The question is at which biaxial strain in the (100) plane the mean nearest-neighbour distance of KTiSeO (Pmm2) reaches 2.233 Å, within 0.001 Å. Calculations with PBEsol in VASP provide the answer. Only the settings -1.5, -0.75, 0, +0.75 and +1.5 % can be examined, as the runs are restricted to these values.

Starting at 0 %, the calculation gives 2.239 Å. Because stretching a crystal usually moves its atoms apart, a result that is too high points to the side of the range where -0.75 % lies, and the run at that setting gave 2.233 Å. This is close enough to the target of 2.233 Å, and the search ended after two runs.